**Search for a specified longitudinal speed of sound among crystals that contain antimony**

The task is to identify which of 11 crystals that contain antimony has a longitudinal speed of sound of 4.631 km/s, within 0.050 km/s. The longitudinal speed of sound is calculated for one candidate at a time with PET-OMat-S in UPET.

The table below lists the known mean atomic mass for each candidate.

| candidate | structure | mean atomic mass (u) |
|---|---|---|
| SrSbH | R3m | 70.13 |
| Cd4Sb6ICl | C2 | 111.88 |
| AlGaInSb3 | Cc | 96.13 |
| Ga2InSbAs2 | P3m1 | 87.64 |
| ZnAlSbS | R3m | 61.55 |
| Al3GaIn2Sb2As4 | Cm | 76.96 |
| B4SbAsP2 | R3m | 37.73 |
| AlIn2Sb3 | P3m1 | 103.65 |
| In5SbAs3P | R3m | 95.16 |
| In5SbAs4 | I-4m2 | 99.55 |
| AlGa4InSb6 | Cm | 95.94 |

Earlier results for crystals that contain antimony show that those with a higher mean atomic mass mostly have a lower longitudinal speed of sound. This guides the choice of the next candidate.

1. For Al3GaIn2Sb2As4, the first candidate, the calculated longitudinal speed of sound is 4.480 km/s.
2. With the result too low, a candidate with a lower mean atomic mass is selected, namely SrSbH at 70.13 u. It yields 3.260 km/s.
3. Contrary to the rule of thumb, the result for SrSbH is further from the target than before. This shows that the mean atomic mass is not all that matters, and the search goes on. Since the result falls short of the target, the next candidate should have a lower mean atomic mass. This is B4SbAsP2 (37.73 u), which gives 7.864 km/s.
4. Drawing a straight line through the two most recent results gives a mean atomic mass of roughly 60.48 u. Among those left, ZnAlSbS (61.55 u) is nearest and yields 4.596 km/s.

The search is therefore complete, with this crystal as the result after four runs.